## Searching among crystals that contain arsenic for a target degree of spin polarisation near the Fermi level

Calculations with LAK in VASP are used, one candidate at a time, to find which of 13 crystals that contain arsenic has a degree of spin polarisation near the Fermi level of 101 % to within 4 %. Before these calculations, all structures were relaxed with PBEsol.

The mean atomic mass is already known for every candidate and is listed below.

```json
[
  {"candidate": "K4CuAs2", "structure": "R-3m", "mean atomic mass (u)": 52.83},
  {"candidate": "CrW2As2C", "structure": "Amm2", "mean atomic mass (u)": 96.92},
  {"candidate": "MnAlFeAs", "structure": "P2_1", "mean atomic mass (u)": 53.17},
  {"candidate": "VPb2AsO6", "structure": "Pmm2", "mean atomic mass (u)": 63.63},
  {"candidate": "MnCoAs4", "structure": "P2/m", "mean atomic mass (u)": 68.93},
  {"candidate": "CaCoNiAs2", "structure": "I-4m2", "mean atomic mass (u)": 61.51},
  {"candidate": "MnFeAs", "structure": "P-62m", "mean atomic mass (u)": 61.90},
  {"candidate": "LiFeAs", "structure": "P4/nmm", "mean atomic mass (u)": 45.90},
  {"candidate": "LaCrAsO", "structure": "P4/nmm", "mean atomic mass (u)": 70.46},
  {"candidate": "EuZn2AsP", "structure": "P3m1", "mean atomic mass (u)": 77.72},
  {"candidate": "CaMnFeAs2", "structure": "I-4m2", "mean atomic mass (u)": 60.14},
  {"candidate": "Ce2AsICl2", "structure": "P4mm", "mean atomic mass (u)": 92.16},
  {"candidate": "BaCo2As2", "structure": "I4/mmm", "mean atomic mass (u)": 81.01}
]
```

For crystals that contain arsenic, earlier results indicate that a higher mean atomic mass usually comes with a higher degree of spin polarisation near the Fermi level. The search uses this as a guide.

For VPb2AsO6, the first candidate, the degree of spin polarisation near the Fermi level comes out as 76 %. With the value too low, EuZn2AsP follows, having a higher mean atomic mass of 77.72 u. It gives 100 %. The tolerance is satisfied, which identifies this crystal as the one the search was looking for.